# Search over biaxial strain in the (001) plane for the target band gap of H2O (I4_1/amd)

Runs with HSE06@PBE in GPAW determine at which biaxial strain in the (001) plane the band gap of H2O (I4_1/amd) equals 7.220 eV, within 0.006 eV. Before these calculations, we relax all crystal structures with PBE+D3(BJ). We can run calculations only at -1, -0.5, 0, +0.5 and +1 %.

The first run, at 0 %, gives 7.279 eV. The value lies above the target. A single run gives no direction, so we try +0.5 % next and obtain 7.247 eV. A straight line through the last two runs reaches the target at about +0.92 %. The nearest available setting is +1 %, which gives 7.218 eV. This value falls within the tolerance, and the search concludes.